Of 9 crystals of space group P-3m1 that contain copper, which reaches a maximum zone-centre phonon frequency without LO shift of 292.39 cm⁻¹ (tolerance 5.00 cm⁻¹)? Each candidate is calculated in turn with PET-OMat-S in UPET. Known mean nearest-neighbour distance per candidate, taken from previous calculations:

```
candidate    mean nearest-neighbour distance (Å)
CrCuS2                                    2.4562
CuAuSb2                                   2.7388
CuPdSn2                                   2.6961
Ni3CuAu2Sn6                               2.6140
Cu5AuSn6                                  2.6464
In4Cu7Au                                  2.6408
Co6Cu                                     2.4547
MnCuTe2                                   2.8029
InCuB2C2                                  1.9529
```

The choice of candidate relies on earlier results for crystals of space group P-3m1 that contain copper, in which a larger mean nearest-neighbour distance mostly came with a lower maximum zone-centre phonon frequency without LO shift.

The first candidate, MnCuTe2, gives 156.07 cm⁻¹. A smaller mean nearest-neighbour distance should raise the result. Candidate CuPdSn2 (2.6961 Å) gives 210.15 cm⁻¹. The last two results, joined by a straight line, place the target near a mean nearest-neighbour distance of 2.5337 Å. Of the remaining candidates, CrCuS2 (2.4562 Å) is closest. Result 297.04 cm⁻¹. The target was 292.39 cm⁻¹, and this crystal meets it. Search stopped after three runs.